Which of 11 sheets that contain sulfur has an interlayer binding energy of 0.2003 J/m², within 0.0100 J/m²? To find out, I calculated the interlayer binding energy with PBE+D3(BJ) in VASP 6.6.1 for one candidate after another. Each candidate's layer spacing is known from earlier calculations and is given in the following table.

\begin{tabular}{lrr}
\hline
candidate & form & layer spacing (Å) \\
\hline
ZrSeS & turned 180°, S over Se & 6.47 \\
ZrS2 & turned 180°, S over S & 6.28 \\
PtSeS & parallel, Se over Pt & 5.47 \\
In2S3 & parallel, S over S & 9.63 \\
GaS & turned 180°, S over a hollow & 7.70 \\
MoSeS & turned 180°, S over a hollow & 6.26 \\
Bi2S3 & parallel, S over S & 10.13 \\
HfTeS & turned 180°, S over S & 6.35 \\
Ga2SeS & parallel, S over a hollow & 7.86 \\
TaS2 & parallel, S over a hollow & 5.98 \\
TaTeS & turned 180°, S over Te & 6.89 \\
\hline
\end{tabular}

I chose candidates using a trend from earlier results for sheets that contain sulfur. Within this group, a larger layer spacing is mostly accompanied by a lower interlayer binding energy.

1. First I calculated ZrS2 and got 0.2667 J/m².
2. Since the result was too high, the next candidate needed a larger layer spacing. I chose TaTeS, with 6.89 Å, and got 0.4243 J/m².
3. Against the rule of thumb, TaTeS took the value further from the target. The layer spacing evidently does not decide everything, but I continued the search. To bring the value down, I turned to a crystal with a larger layer spacing. That was Bi2S3, at 10.13 Å, which gave 0.2000 J/m².

That matches the target of 0.2003 J/m² within the tolerance, which makes this crystal the one sought. The search took three runs.